# Finding a crystal with a target gap between filled and empty levels among rubidium-doped crystals

Suppose we need a crystal with a gap between filled and empty levels of 2.51 eV, within 0.20 eV, and we have 8 rubidium-doped crystals to choose from. The gap between filled and empty levels is calculated with PBEsol in GPAW, one candidate at a time.

We can draw on earlier calculations here, since they give the change in volume per atom of every candidate. The table that follows summarizes them.

| candidate | crystal structure | defect | change in volume (%) |
|---|---|---|---|
| KMgH3 | cubic perovskite | Rb-doped, cell of 40 atoms | 0.971 |
| K4HgP2 | R-3m | Rb-doped, cell of 28 atoms | 0.833 |
| CsH | rock salt | Rb-doped, cell of 54 atoms | -0.559 |
| CsSi | I4_1/acd | Rb-doped, cell of 32 atoms | -0.528 |
| KHF2 | I4/mcm | Rb-doped, cell of 32 atoms | 1.977 |
| K2NaCl3 | P-3m1 | Rb-doped, cell of 24 atoms | 1.443 |
| BaCu2S2 | I4/mmm | Rb-doped, cell of 25 atoms | 0.545 |
| K2PtH4 | I4/mmm | Rb-doped, cell of 28 atoms | 1.879 |

Earlier work on rubidium-doped crystals shows a trend that helps here, since a larger change in volume per atom tends to come with a larger gap between filled and empty levels. Following this trend, we can pick the next candidate more sensibly. Our first choice is Rb-doped KHF2. Its gap between filled and empty levels turns out to be 7.05 eV. The result is too high. Following our rule, we turn to Rb-doped BaCu2S2, which has a smaller change in volume per atom of 0.545 %, and obtain 0.00 eV. Estimate by straight line: change in volume per atom ≈ 1.055 %. Next Rb-doped KMgH3 (0.971 %): 2.35 eV. With this result we have found the crystal we were after, and no further calculations are needed. In total, the search for 2.51 eV took three runs.